Tuning the mean nearest-neighbour distance of SrGaSnH (P3m1) by varying the biaxial strain in the (0001) plane

Here it is shown how the biaxial strain in the (0001) plane can be found at which the mean nearest-neighbour distance of SrGaSnH (P3m1) equals 2.206 Å to within 0.001 Å. Each run is a calculation with MACE-MPA-0 in MACE. Calculations can be run only at the following settings: -0.8, 0, +0.8 and +1.6 %.

At −0.8 %, the first run gives 2.185 Å. So far the result is too low. It is known that stretching a crystal usually moves its atoms apart. Accordingly, +0.8 % is tried next, and 2.199 Å is obtained. The next setting is found with a straight line through the last two runs, which meets the target at about +1.60 %. At +1.6 %, the nearest setting available, a value of 2.206 Å is obtained. The required accuracy has been reached, and the search is finished with three runs.